For GaInSe2 (single layer), we look for the biaxial strain in its plane at which the mean nearest-neighbour distance equals 2.6031 Å within 0.0010 Å. Each run uses LAK in VASP 6.6.1. The calculations cover only the settings 0, +0.75, +1.5 and +2.25 %.

The first run, at 0 %, gives 2.5947 Å. So far the value is too low. Given that stretching a crystal usually moves its atoms apart, the search turns to +0.75 %, where the calculation yields 2.6032 Å. The value falls within the tolerance, which concludes the search.